**Screening crystals of space group Pmma for a specified transverse speed of sound**

Exercise: which of 11 crystals of space group Pmma has a transverse speed of sound of 2.39 km/s, within 0.06 km/s? The transverse speed of sound is calculated with PET-OMAD-S in UPET 0.3.1, one candidate at a time. Start from volume per atom, known for each candidate from earlier calculations.

| candidate | volume per atom (Å³) |
|---|---|
| PtW | 15.05 |
| NbPt | 15.91 |
| ScTi | 19.82 |
| CdAu | 18.16 |
| MgCd | 20.48 |
| TaPt | 15.92 |
| HfTiW2O8 | 11.31 |
| VPt | 13.76 |
| PtRe | 14.62 |
| IrMo | 14.52 |
| TaMoN2 | 10.13 |

For crystals of space group Pmma, earlier results show that those with a larger volume per atom mostly have a lower transverse speed of sound, so the choice follows volume per atom.

1. We start with PtRe: 2.55 km/s.
2. To bring the value down, we choose a larger volume per atom. PtW has 15.05 Å³ and gives 2.65 km/s.
3. The value for PtW is further off than before, against the rule of thumb. Volume per atom is not all that matters, and the search continues. To bring the value down, we choose a larger volume per atom. TaPt has 15.92 Å³ and gives 2.36 km/s.

The search ends here: this crystal is the one sought, after three runs.